**Biaxial strain in the (0001) plane as a means of setting the volume per atom of Sb2Te2Se (R-3m)**

The aim is to identify the biaxial strain in the (0001) plane for which Sb2Te2Se (R-3m) exhibits a volume per atom of 29.886 Å³ within 0.040 Å³. The calculations employ PBE+D3(BJ) as implemented in VASP 6.6.1. In the present work, only the settings -1.6, -0.8, 0, +0.8 and +1.6 % were accessible to calculation.

A first calculation is made at 0 %, giving 29.674 Å³. The current value is too low. As stretching a crystal usually gives it more volume, the appropriate next setting is +1.6 %, for which the calculation returned 30.097 Å³. A straight line through the last two runs reaches the target at approximately +0.80 %. The nearest available setting, +0.8 %, gives 29.888 Å³. With this result inside the tolerance, the search is complete after three runs in total.